Suppose we need the maximum zone-centre phonon frequency without LO shift of AlN (wurtzite) to be 729.72 cm⁻¹, within 1.00 cm⁻¹. We find the biaxial strain in the (0001) plane that achieves this by calculating with r2SCAN in the unnamed code at one setting after another. The calculations can only be run at the following settings: 0, +1.2, +2.4 and +3.6 %.

To start, we try 0 %, which gives 739.12 cm⁻¹. We started at the edge of the range of settings. That result was too high, which left only the settings on one side as candidates. Of these, +2.4 % came next, with a result of 722.49 cm⁻¹.

A straight line through the last two runs reaches the target at about +1.4 %. The nearest available setting is +1.2 %, which gives 730.31 cm⁻¹. This meets the target within the tolerance, and the search stops here. All together, three runs were made.

The next table gathers the runs from this section in the sequence in which they were done.

```
strain (%)	max. phonon at Γ, no LO shift (cm⁻¹)
0	739.12
2.4	722.49
1.2	730.31
```